### Biaxial strain in the (001) plane and the mean nearest-neighbour distance of SiGe3 (Cm)

We search for the biaxial strain in the (001) plane that brings the mean nearest-neighbour distance of SiGe3 (Cm) to 2.392 Å within 0.003 Å, using PBEsol in GPAW. We can run calculations only at -3, -1.5, 0, +1.5 and +3 %.

We start at 0 % and obtain 2.411 Å. The current result is too high, and stretching a crystal usually moves its atoms apart. The search therefore tries -1.5 % next and obtains 2.393 Å. That result meets the tolerance, and the search ends after two runs.